Our goal: tune the strain along [100] under uniaxial stress until the mean nearest-neighbour distance of Ga3In2SbAs4 (I-4m2) comes to 2.5412 Å, to within 0.0006 Å. Each run is an r2SCAN calculation done in VASP 6.6.1. The settings we can run are -1, 0, +1 and +2 %, and those are the only ones available to us.

Starting at +1 %, we get 2.5500 Å.
Here the physics tells us where to go: stretching a crystal usually moves its atoms apart. Our value is too high, so we step to −1 % and get 2.5409 Å.
This one is on target: −1 % gives 2.5409 Å. In all, we needed two runs.